I sought the pressure at which the lattice parameter b of NbIrRu2O8 (Imm2) reaches 6.5474 Å within 0.0050 Å, using r2SCAN calculations in the unnamed plane-wave code. Calculations can be carried out only at the following settings: 0, 2.5, 5 and 10 GPa.

The first run, at 0 GPa, gave 6.5753 Å. It is known that pressure usually shortens the lattice parameters. As my value so far was too high, I moved to 5 GPa, where the calculation gave 6.5274 Å. A linear estimate from the last two runs places the target near 2.9 GPa. I therefore ran at 2.5 GPa, the closest setting available, and obtained 6.5508 Å. This lies within the tolerance around the target of 6.5474 Å, so I ended the search after three runs.